# Selection of a crystal from cadmium-doped crystals by its change in volume per atom

We screen 10 cadmium-doped crystals for a change in volume per atom of 2.963 %, allowing 0.100 %, with sequential PET-MAD-S 1.6 calculations in UPET.

Earlier calculations provide the distance to the site's neighbours of each candidate, listed in the following table.

```
candidate,crystal structure,defect,mean distance to neighbours (Å)
AlPd,P2_13,"Cd-doped, cell of 32 atoms",2.7175
SrAl2Si2,P-3m1,"Cd-doped, cell of 30 atoms",2.6666
InNi,CsCl type,"Cd-doped, cell of 32 atoms",2.7229
In2Pt,antifluorite,"Cd-doped, cell of 24 atoms",2.8133
Li7Pb2,Cmmm,"Cd-doped, cell of 36 atoms",3.0776
AlGa2AsN2,P3m1,"Cd-doped, cell of 24 atoms",2.2401
SrCuH3,cubic perovskite,"Cd-doped, cell of 40 atoms",2.0481
AlCo,CsCl type,"Cd-doped, cell of 32 atoms",2.5295
AlGaIn4Sb6,Pm,"Cd-doped, cell of 24 atoms",2.7851
AlIn3As3P,P3m1,"Cd-doped, cell of 32 atoms",2.5713
```

The choice of candidates follows a trend seen in earlier results for cadmium-doped crystals. In these, a larger distance to the site's neighbours usually comes with a smaller change in volume per atom. We start with Cd-doped SrAl2Si2 and obtain a change in volume per atom of 1.178 %. This is too low, so we turn to a crystal with a smaller distance to the site's neighbours: Cd-doped AlGa2AsN2, with a distance to the site's neighbours of 2.2401 Å, gives 3.016 %. This crystal fulfils the criterion, which concludes the search.